Goal: the biaxial strain in its plane where WMoSe4 (single layer)'s band gap comes to 1.420 eV, within 0.010 eV. Calculations are done with LDA in PySCF 2.15.1. All structures had been relaxed with PBEsol first. That is a different method from the one used here. We can run the calculation at 0, +1, +2 and +3 % only.

Start at 0 %. The result is 1.536 eV. Run one used an end setting and came out too high. That leaves settings on one side only. Next is +1 %, which gives 1.491 eV. The last two runs give a straight line. It reaches the target at about +2.6 %. We run at +3 %, the nearest setting, and get 1.328 eV. Draw a straight line through the last two results. It meets the target near +1.9 %. So the next run is at +2 %, which gives 1.416 eV. This is within the tolerance of the target value. We stop here after four runs.